Tuning the volume per atom of BaTiO3 (P4mm) by changing the biaxial strain in the (110) plane

In this example we wanted to know at which biaxial strain in the (110) plane the volume per atom of BaTiO3 (P4mm) reached 13.713 Å³, within 0.030 Å³. We answered this with PBE calculations in VASP 6.6.1. We could only run calculations at 0, +1, +2 and +3 %, so we limited the search to these settings.

As a starting point we chose 0 %. The result was 13.503 Å³.

At this point the value was too low. We knew that stretching a crystal usually gives it more volume, so we chose +1 % as the next setting, on the side that this pointed to. It gave 13.710 Å³.

That result fell within the tolerance of the target, and we ended the search after two runs.